Aim of this series: pick out, from 14 crystals of space group Cm that contain nitrogen, a crystal with a mean nearest-neighbour distance of 2.1350 Å within 0.0200 Å, calculating one candidate at a time with PBEsol in VASP 6.6.1.

Before the runs, the mean atomic mass of all candidates was available, as follows.

```
candidate	mean atomic mass (u)
ScAlGa2In2N6	43.8
Al5Ga3As5N3	47.5
YGa4InN6	47.2
Zr2HfMoC2N2	63.6
Ta3NbN4O4	63.0
Ga2SbN	68.8
AlB5As3N3	29.0
Al2B2AsN3	24.1
B3AsPN	25.4
Ga2In4As3N3	72.1
AlB6Sb3N4	36.7
Al5GaPN5	25.5
YSc3Al2N6	30.1
Al2GaSb2N	63.5
```

For crystals of space group Cm that contain nitrogen, earlier results showed mean atomic mass and mean nearest-neighbour distance rising together: where the mean atomic mass was higher, the mean nearest-neighbour distance was mostly larger as well. The candidates were chosen accordingly.

First candidate: B3AsPN. Its mean nearest-neighbour distance came out as 1.7516 Å.

The last result was below the target. Next was Ta3NbN4O4, chosen for its higher mean atomic mass of 63.0 u, and it gave 1.9447 Å.

Result too low. Moved to a higher mean atomic mass with Ga2In4As3N3 (72.1 u): 2.2161 Å.

Linear estimate from the last two results: target at a mean atomic mass of about 69.4 u. Closest remaining candidate was Ga2SbN (68.8 u). Result: 2.1438 Å.

The value fell within the tolerance, so the search ended with this crystal.